At which biaxial strain in the (010) plane does the strain normal to the plane of FeCo2NiB2 (Cm) reach -1.090 %, to within 0.200 %? Calculations with PBEsol in VASP are used to find out. Runs are possible at -2, -1, +1 and +2 % and at no other settings.

Starting at +2 %, we obtain -2.085 %.

So far the result is too low. Given that a crystal that is stretched in a plane usually gets thinner across it, the setting on the side indicated is +1 %, and it yields -1.049 %.

Since this is close enough to -1.090 %, the search ends at this point.